This entry searches 15 films that contain sulfur for one with an ionisation energy of 6.6 eV, within 0.1 eV. Each candidate is calculated in turn with PBEsol in GPAW 26.7.0. Earlier calculations already give the mean nearest-neighbour distance for every candidate, as listed here.

```
candidate         crystal structure    film  mean nearest-neighbour distance (Å)
AlInS3(11-20)                   R3c  12.6 Å                                2.386
LiGaS2(10-10)                 P-3m1  15.3 Å                                2.464
CdHgTeS(11-20)                 P3m1   4.4 Å                                2.525
Pb3Se2S(11-20)                P-3m1   8.5 Å                                2.784
ZnS(110)                zinc blende  17.1 Å                                2.293
Zn2CdS3(110)                 Cmc2_1  11.7 Å                                2.318
La2SO2(11-20)                 P-3m1   8.0 Å                                2.408
ZnCd2Te2S(11-20)               P3m1   8.6 Å                                2.539
GaAgSeS(010)                     Cc   8.2 Å                                2.372
Bi2SO2(100)                  I4/mmm   7.6 Å                                2.279
CaSO4(001)                     Cmcm  10.5 Å                                1.626
Ag2GeS3(010)                 Cmc2_1  10.4 Å                                2.290
ZnHgS2(11-20)                  P3m1   5.9 Å                                2.323
Zr2HfS6(11-20)                P-3m1   9.4 Å                                2.487
GeS2(110)                     I-42d  11.8 Å                                2.188
```

The choice here is guided by earlier results for films that contain sulfur, where a larger mean nearest-neighbour distance has mostly come with a lower ionisation energy. A first calculation for AlInS3(11-20) yields an ionisation energy of 6.1 eV. Too low. Moving to a smaller mean nearest-neighbour distance, the next choice is Bi2SO2(100) (2.279 Å), which yields 5.0 eV. This does not follow the rule of thumb: Bi2SO2(100) moves away from the target. Other factors besides the mean nearest-neighbour distance play a part, so more candidates are tried. Since the result is below the target, a crystal with a smaller mean nearest-neighbour distance comes next. CaSO4(001), at 1.626 Å, gives 7.2 eV. That is too high, so the next candidate has a larger mean nearest-neighbour distance: GeS2(110), with 2.188 Å. It gives 6.6 eV. So this is the crystal in question, and the search stops after four runs.